We look for the pressure at which the volume per atom of ZnHgSe2 (P3m1) reaches 26.55 Å³ within 0.04 Å³, and answer this with PBE calculations in VASP. Only the settings 0, 0.5, 1 and 1.5 GPa are open to calculation.

A first calculation at 0 GPa gives 27.10 Å³. So far the result is too high, and pressure lowers the volume per atom. The search therefore continues with 1 GPa and obtains 26.56 Å³. The result meets the target within the tolerance, and the search stops after two runs.